We want to find, among 12 point defects in crystals that contain titanium, one with a defect formation energy of 2.61 eV give or take 0.20 eV. Each candidate is calculated in turn using VASP with PBE.

Here is the maximum shift of a host atom for each candidate, as found in earlier calculations.

\begin{tabular}{lrrr}
\hline
candidate & crystal structure & defect & max. shift of a host atom (Å) \\
\hline
TiTa2NbAl12 & Pmmm & Ta-on-Al antisite (site 6 of 6), cell of 32 atoms & 0.05 \\
Ti3CN2 & P-3m1 & N-on-C antisite, cell of 24 atoms & 0.01 \\
ZrTiCrN3 & P3m1 & Ti-on-Cr antisite, cell of 24 atoms & 0.05 \\
TiSi2 & Fddd & Si-on-Ti antisite, cell of 36 atoms & 0.11 \\
TiTaSiC3 & Imm2 & Ta-on-Ti antisite, cell of 30 atoms & 0.02 \\
TiTaSi4 & F222 & Ti-on-Ta antisite, cell of 36 atoms & 0.05 \\
TiSi5C6 & P3m1 & Ti vacancy, cell of 47 atoms & 1.01 \\
Ti4AlGaC2 & P-6m2 & N interstitial, cell of 33 atoms & 0.17 \\
TiW & CsCl type & Ti vacancy, cell of 31 atoms & 0.28 \\
Hf7TiC4N4 & Pmm2 & C vacancy (next to 4 Hf and 2 Ti), cell of 31 atoms & 0.17 \\
HfTi4C2N3 & Cm & Ti vacancy (site 1 of 4), cell of 29 atoms & 0.12 \\
Ti3TaSi4 & Pmmm & Si vacancy (site 2 of 2), cell of 31 atoms & 0.10 \\
\hline
\end{tabular}

Previous results for point defects in crystals that contain titanium show defect formation energy mostly increasing with maximum shift of a host atom, so the candidates are chosen with that in mind.

To begin, we calculate the Ti vacancy in HfTi4C2N3 and obtain 4.75 eV. That is too high, so we move to a crystal with a smaller maximum shift of a host atom: the N-on-C antisite in Ti3CN2, at 0.01 Å. It gives -1.63 eV. Going by a straight line through the last two points, the target should sit at a maximum shift of a host atom of about 0.08 Å. The best match still available is the Si vacancy in Ti3TaSi4, with 0.10 Å. Its result is 2.00 eV. From the last two results, a linear estimate gives a maximum shift of a host atom of about 0.12 Å. The Si-on-Ti antisite in TiSi2, at 0.11 Å, is the closest remaining candidate, and the calculation gives 2.58 eV. Since the value is within the tolerance, this is the crystal the search was meant to find.